The pressure at which the lattice parameter c of NbVSiN (R3m) reaches 19.187 Å, within 0.003 Å, is determined from calculations with PBEsol in VASP. The set of settings for which runs are possible is limited to 0, 1.5, 3, 4.5 and 6 GPa.

At 0 GPa, a value of 19.225 Å is obtained. Because pressure usually shortens the lattice parameters, and the current value is too high, the search was moved to 3 GPa. There, 19.188 Å was obtained. This result meets the target within the tolerance. The search was accordingly concluded, two runs having been made in all.